At which biaxial strain in the (110) plane does the maximum zone-centre phonon frequency without LO shift of BaTiO3 (P4mm) come to 551 cm⁻¹, within 2 cm⁻¹? This was determined from MACE-MPA-0+D3(BJ) calculations in MACE. The available settings are limited to 0, +1, +2 and +3 %.

A first calculation was made at 0 %, giving 521 cm⁻¹. +2 % was taken next, giving 550 cm⁻¹. This follows because the first run, made at an extreme setting, was too low, so only settings on one side were left. That lies within the tolerance, and no further runs were needed.